The question here is at which pressure the lattice parameter a of TiSe2 (CdI2 type) reaches 3.41 Å, within 0.01 Å. Calculations with PBE+D3(BJ) in VASP 6.6.1 answer it. Since the calculations can only be done at 0, 1, 2 and 4 GPa, the question really comes down to which of these settings gets closest.

The first run, at 1 GPa, gives 3.46 Å. The current result is too high, and pressure usually shortens the lattice parameters. Putting those two together, the next setting to try was 4 GPa. It gave 3.41 Å. This result is within the tolerance, which ends the search.